The question addressed by these PBE calculations in GPAW is at which strain along [110] under uniaxial stress the minimum direct gap of InP (zinc blende) equals 0.37 eV, within a tolerance of 0.01 eV. Only the settings -3, -2, -1 and 0 % were available for the runs.

We start at 0 %, where the calculation yields 0.47 eV. The opening run sat at one end of the available settings, and the value it produced was too high. The remaining candidates all lie on one side, so -2 % comes next. Its result is 0.42 eV. The direction was correct, but the step fell short. Continuing to -3 % gives 0.38 eV. This meets the target of 0.37 eV within the tolerance, so the search stops after three runs.